Minimum direct gap of ZrTi3O8 (C2/m) as a function of biaxial strain in the (001) plane

Target for ZrTi3O8 (C2/m): minimum direct gap of 2.184 eV, tolerance 0.010 eV. The setting varied is biaxial strain in the (001) plane. Calculations use LDA in Quantum ESPRESSO 7.5. Only -2, -1, 0, +1 and +2 % are open for calculation.

Starting at 0 %: 1.960 eV.
The value falls short of the target. A probe at +1 % returns 1.912 eV.
The result moved away from the target, so -2 %, on the other side, is next: 2.183 eV.
The target is met within tolerance after three runs. No further runs.